Among 12 crystals that contain gallium, which one has a band gap of 1.6 eV to within 0.1 eV? We calculate the band gap with rev-vdW-DF2 in CP2K, taking one candidate at a time. These calculations start from structures relaxed with PBEsol, not with the method used for the properties themselves. As a guide, the following table lists the known mean atomic mass of each candidate.

| candidate | mean atomic mass (u) |
|---|---|
| TiGaSb (Fdd2) | 79.78 |
| GaAlN2 (Cm) | 31.18 |
| ScAlGa2N4 (Cmmm) | 33.43 |
| Ga4SbAs2P (Cm) | 72.68 |
| Sc2GaInN4 (P2/m) | 41.31 |
| Ga3AlN4 (P3m1) | 36.52 |
| Ga5Sb2AsP2 (Cm) | 72.90 |
| Al2GaCu2 (P3m1) | 50.16 |
| Al2Ga9InN12 (Cm) | 40.18 |
| Al2Ga3Sb4As (Cm) | 82.51 |
| ScGaO3 (Cm) | 32.54 |
| Ga2AsP (R3m) | 61.34 |

For crystals that contain gallium, earlier results indicate that the band gap is mostly smaller where the mean atomic mass is higher. The choice of candidates follows this trend.

The first candidate is TiGaSb. Its band gap is 0.0 eV. This is too low, so the next candidate should have a lower mean atomic mass. We take Ga2AsP, with a mean atomic mass of 61.34 u, and obtain 0.9 eV. The linear estimate from the last two results is a mean atomic mass of about 47.00 u. Among the remaining crystals, Al2GaCu2, with 50.16 u, is nearest, and its value is 0.0 eV. For Al2GaCu2 the value has moved the wrong way, although the mean atomic mass suggested otherwise. This is a reminder that the mean atomic mass is only a rough guide, and the search continues. To raise the value, the next candidate is GaAlN2, with a lower mean atomic mass, namely 31.18 u. Its result is 3.0 eV. A straight line through the last two results puts the target at a mean atomic mass of about 40.04 u. Of the candidates left, Al2Ga9InN12 comes nearest, at 40.18 u, and it gives 2.0 eV. If the value changed linearly with the mean atomic mass, the target would lie at about 43.78 u. Of the candidates still open, Sc2GaInN4 (41.31 u) is the closest, and it gives 1.6 eV. This is close enough to the target of 1.6 eV, so this is the crystal we set out to find.